Effective electron mass among crystals that contain selenium

We looked for a crystal among 10 crystals that contain selenium whose effective electron mass is 0.105 mₑ, with a tolerance of 0.020 mₑ. Each candidate was calculated in turn with LDA in GPAW 26.7.0. Before these calculations, the crystal structures had been relaxed with PBE+D3(BJ).

The table below lists the minimum direct gap of each candidate, taken from earlier calculations.

| candidate | structure | minimum direct gap (eV) |
|---|---|---|
| Ga3SeS2 | C2/m | 1.0 |
| Sn3Se5S | R3 | 0.7 |
| AlGa2InSe4 | P3m1 | 0.7 |
| WSeS | R3m | 1.8 |
| Sn4Se3S5 | P3m1 | 0.9 |
| Hf3SeS5 | P3m1 | 1.2 |
| W4Se3S5 | P3m1 | 1.2 |
| Mo4TeSeS6 | Pm | 1.1 |
| BiAsTeSe2 | R3m | 0.3 |
| Sn3Se5S | P3m1 | 0.7 |

Among crystals that contain selenium, earlier results show that a larger effective electron mass is mostly found where the minimum direct gap is larger. This guided our choice. The first candidate is Ga3SeS2, and its effective electron mass comes out as 0.143 mₑ. Since this is too high, the next candidate should have a smaller minimum direct gap. We chose Sn4Se3S5 (0.9 eV) and got 0.562 mₑ. With Sn4Se3S5 the value moved the wrong way, even though the rule of thumb said otherwise. The minimum direct gap alone does not settle it, so we went on. As the value was too high, I moved to BiAsTeSe2, whose minimum direct gap of 0.3 eV is smaller. It gave 0.112 mₑ. This crystal fits the target of 0.105 mₑ, and the search ends after three runs.